Which of 15 crystals of three elements has a volume per atom of 19.262 Å³ within 1.000 Å³ is determined by PBE calculations in VASP, one candidate at a time.

The mean atomic mass of each candidate is already known:

| candidate | mean atomic mass (u) |
|---|---|
| Mg3ZrN2 (P4/mmm) | 32.03 |
| V2AlC (P6_3/mmc) | 35.22 |
| NaAs3H4 (R-3m) | 31.47 |
| Lu4ZrO (I4/mmm) | 134.52 |
| TiAl6Ni5 (P4/mmm) | 41.94 |
| Ga2TeS5 (I4) | 53.42 |
| Hf3NbO (Pm-3m) | 128.88 |
| GeSn2N2 (I4/mmm) | 67.61 |
| CoPdH2 (R-3m) | 41.84 |
| Pd2TeSe5 (P-1) | 91.91 |
| RbNa3Te2 (P-3m1) | 68.27 |
| CaIn3O (Pm-3m) | 80.11 |
| GaAgP (P4/nmm) | 69.52 |
| Ba3PdOs (Pm-3m) | 141.73 |
| Ge2Sb2Te (I4/mmm) | 103.28 |

The choice is guided by earlier results for crystals of three elements: where the mean atomic mass is higher, the volume per atom is mostly larger as well. The first candidate is Pd2TeSe5, with a volume per atom of 26.717 Å³. Since the value exceeds the target, GeSn2N2 follows, with a lower mean atomic mass (67.61 u) and a result of 19.441 Å³. The result is within tolerance, and the search ends with this crystal after two runs.